This search determines the biaxial strain in the (001) plane that brings the in-plane stress of NbReSi2Ge2 (Cm) to -3.4 GPa, within 0.3 GPa. Calculations use MACE-MPA-0 and are performed in MACE 0.3.16. Runs are available only at the following settings: -1, -0.5, +0.5 and +1 %.

The initial calculation at +1 % yields 3.1 GPa. Because more stretching needs more tensile stress, and the value obtained so far is too high, the search moves to -0.5 %. This run gives -1.7 GPa.

A straight line through the last two runs reaches the target at about -1.03 %. The nearest available setting is -1 %, which gives -3.5 GPa. The tolerance is met. No further runs are made.